Calculations with PBEsol in SIESTA 5.4.2 show at which share of Si replaced by Ge the lattice parameter a of Si2N2O (Cmc2_1) comes to 9.2222 Å, within 0.0200 Å. Only the settings 0, 25, 50, 75 and 100 % are available for runs.

At 50 %, the first run yields 9.1478 Å. This is too low. One run does not show which way to go. So a second run is made at 75 %. It gives 9.2331 Å. This is close enough to the target of 9.2222 Å. The search stops here.